The question is at which strain along [100] under uniaxial stress the effective electron mass of TiFe2O5 (Cmcm) comes to 2.14 mₑ, within 0.01 mₑ. The runs use PBE in VASP 6.6.1. Only the settings -3, -1.5, 0, +1.5 and +3 % can be computed.

At −3 %, the first run gives 1.99 mₑ. Run 1 was at an end of the available range. The value was too low. The search continues on the one remaining side. Setting 0 % gives 2.07 mₑ.

Drawing a straight line through the last two results points to about +2.6 %. The next run is at +3 %, the nearest possible. It gives 2.24 mₑ. From the last two runs, a straight line puts the target at about +1.2 %. At +1.5 %, the closest setting, the run gives 2.15 mₑ. This matches 2.14 mₑ within the tolerance. The search stops after four runs.